## Longitudinal speed of sound among crystals that contain tantalum

Calculations with SevenNet-l3i5 in SevenNet 0.13.0 are made, one candidate after another, to find which of 13 crystals that contain tantalum reaches a longitudinal speed of sound of 5.73 km/s within 0.10 km/s.

Previous calculations have established the volume per atom of all candidates. The values are collected in the table that follows.

<table>
<tr><th>candidate</th><th>structure</th><th>volume per atom (Å³)</th></tr>
<tr><td>TaSiC2</td><td>P6_3mc</td><td>12.390</td></tr>
<tr><td>LuTaSi2O8</td><td>I-4m2</td><td>11.013</td></tr>
<tr><td>ZrHfTaN3</td><td>P3m1</td><td>11.546</td></tr>
<tr><td>CaTaNb2O6</td><td>Amm2</td><td>12.867</td></tr>
<tr><td>TaWCN</td><td>Pmm2</td><td>10.697</td></tr>
<tr><td>LaTaS2O2</td><td>R-3m</td><td>17.895</td></tr>
<tr><td>ScTaO4</td><td>Cmmm</td><td>12.203</td></tr>
<tr><td>TaCuAg2Te4</td><td>P-42m</td><td>32.506</td></tr>
<tr><td>RbLiTa2O6</td><td>P4/mmm</td><td>12.960</td></tr>
<tr><td>TaMnAlIr</td><td>F-43m</td><td>14.455</td></tr>
<tr><td>TiTaWC3</td><td>Imm2</td><td>10.689</td></tr>
<tr><td>Ta2Al3C4</td><td>P6_3/mmc</td><td>11.342</td></tr>
<tr><td>Ti6TaWC8</td><td>P2/m</td><td>10.391</td></tr>
</table>

For crystals that contain tantalum, previous results indicate that the longitudinal speed of sound is mostly lower where the volume per atom is larger. The choice of the next candidate is based on this trend. The search begins with LuTaSi2O8. Its longitudinal speed of sound is calculated to be 7.18 km/s. As the result exceeds the target, the next candidate should have a larger volume per atom. LaTaS2O2, with 17.895 Å³, gives 5.31 km/s. Drawing a straight line through the last two points, one expects the target at a volume per atom of roughly 16.349 Å³. TaMnAlIr, with 14.455 Å³, lies nearest to this and yields 4.03 km/s. For TaMnAlIr, the value departs from the target rather than approaching it, which shows that the volume per atom is not all that matters. The search goes on. A smaller volume per atom is called for, as the last value was too low. For ZrHfTaN3, with a volume per atom of 11.546 Å³, the calculation gives 5.74 km/s. The search thus ends with this crystal, whose value matches the target of 5.73 km/s within the tolerance.